We look for the pressure at which the lattice parameter a of NbCo2 (P6_3/mmc) reaches 4.722 Å, within 0.006 Å, using PET-OMat-S in UPET 0.3.1. Runs can only be done at 0, 5, 10 and 20 GPa.

Starting at 0 GPa, the calculation yields 4.755 Å. It is known that pressure usually shortens the lattice parameters. As the current value is too high, the search moves to 10 GPa and obtains 4.687 Å. From a straight line through the two latest results, the target should lie near 4.9 GPa. The closest setting, 5 GPa, gives 4.719 Å. Since this falls within the tolerance, no further run is needed.

The following table gives each run in turn, from first to last.

```
pressure (GPa),a (Å)
0,4.755
10,4.687
5,4.719
```